We look for the isotropic strain that brings the volume per atom of Pt (diamond) to 24.7 Å³, with a tolerance of 0.1 Å³. Each run uses PBEsol in the unnamed code. You can run the calculation only at -0.64, 0, +0.77, +0.98 and +2.31 %.

A first calculation at +0.77 % gives 23.6 Å³. The current value is too low. From physics we know that a stretched lattice has more volume per atom, so +0.98 % is the sensible next choice. It yields 23.8 Å³.

A straight line through the last two runs reaches the target at about +1.93 %. The nearest available setting is +2.31 %, which gives 24.7 Å³. This lies within the tolerance, so the search stops.